**Finding the biaxial strain in the (0001) plane that gives LaIn2BiO6 (P-3m1) a target band gap**

The task is to find the biaxial strain in the (0001) plane that gives LaIn2BiO6 (P-3m1) a band gap of 3.12 eV, to within 0.01 eV. The runs use PBEsol0 in VASP. All structures were taken after a relaxation with PBEsol. Calculations are available only at the following settings: -2.4, -1.6, -0.8 and 0 %.

Starting at 0 %, the run gives 3.20 eV.

Starting at an extreme setting gave a value above the target. The remaining candidates therefore all lie on one side, and -0.8 % is tried next. The result is 3.12 eV.

The search is complete, since the result now meets the target of 3.12 eV within the tolerance. It used two runs.